A crystal with a chosen effective hole mass among crystals of space group I4/mmm

Among 13 crystals of space group I4/mmm, we look for a crystal whose effective hole mass equals 1.35 mₑ within 0.08 mₑ. Each candidate is calculated in turn with r2SCAN in GPAW 26.7.0. Earlier calculations provide the minimum direct gap for every candidate, as the following table shows.

| candidate | minimum direct gap (eV) |
|---|---|
| Na3ScBr4F2 | 4.110 |
| Mg4CBr4 | 1.511 |
| BaBe2As2 | 0.479 |
| Sr2ZnAs2 | 1.049 |
| Li2CN2 | 4.047 |
| Sr2ZnP2 | 1.300 |
| Li2GeN2 | 2.463 |
| Ba2CdN2 | 0.648 |
| Li2PdH4 | 2.385 |
| SrO2 | 3.527 |
| Cs3I2Br | 4.436 |
| C | 4.954 |
| Sr2ZrO4 | 3.940 |

We rely on earlier results for crystals of space group I4/mmm, in which a larger minimum direct gap mostly accompanies a larger effective hole mass, to select among the candidates. The search begins with Sr2ZrO4, which yields 1.54 mₑ. Being above the target, this points to a crystal with a smaller minimum direct gap, and SrO2, at 3.527 eV, yields 2.39 mₑ. The result for SrO2 moves away from the target, against the rule of thumb, so minimum direct gap alone does not determine the outcome. We continue the search. Since the result is too high, the next candidate has a smaller minimum direct gap. For Sr2ZnP2 (1.300 eV), we obtain 0.46 mₑ. The straight line through the last two results meets the target at a minimum direct gap of about 2.327 eV, so Li2PdH4, with 2.385 eV, comes next. It gives 1.38 mₑ. The result identifies this crystal as the one sought.